Search for a target band gap among crystals that contain beryllium

Among 14 crystals that contain beryllium, one is sought whose band gap equals 3.90 eV within 0.10 eV. Each candidate is calculated in turn with PBEsol in VASP.

For each candidate, the formation energy has already been calculated. These values are given in the table that follows.

```
candidate    structure  formation energy (eV/atom)
BeTeO4             I-4                       -1.43
Mg3BeO4           P3m1                       -2.62
BeCd3S4          I-42m                       -0.71
Be6Te5S             Cm                       -0.44
Zn3BeO4          I-42m                       -1.79
MnBe2         P6_3/mmc                       -0.26
Be7HgTe2S6        P3m1                       -0.67
La2BeAs2Te       P-6m2                       -0.83
Be5Cd              R32                        0.29
Be6TeS5             Cm                       -0.92
ZnBe2Cd2Te5        R3m                       -0.30
TiBeSi        P6_3/mmc                       -0.59
Zn2BeSeS2         Imm2                       -0.83
BeHg3SeS3          R3m                       -0.28
```

Earlier results for crystals that contain beryllium show that those with a higher formation energy mostly have a smaller band gap. This guides the choice of candidates.

1. Starting with BeTeO4, the search obtains a band gap of 2.68 eV.
2. The result lies below the target, so the search turns to Zn3BeO4, whose formation energy of -1.79 eV/atom is lower. Its calculated value is 1.55 eV.
3. Contrary to the rule of thumb, Zn3BeO4 gives a value further from the target. This shows that the formation energy does not decide the outcome alone, and the search goes on. Because the last result is too low, the search moves to a crystal with a lower formation energy, namely Mg3BeO4 (-2.62 eV/atom). The result is 3.91 eV.

That result is within the tolerance, so this is the crystal that was sought.